For GeO2 (rutile), the aim is a band gap of 1.636 eV within 0.010 eV. The biaxial strain in the (001) plane is varied, and each setting is calculated with PBEsol in ABINIT. We were able to run the calculations at -1.5, -0.75, 0, +0.75 and +1.5 %, and at no other settings.

The initial setting is 0 %, and it gives 1.479 eV.

The first value is too low. A run at -1.5 % is needed to establish the direction, and it gives 1.633 eV.

This is within the tolerance, and the search ends with two runs in total.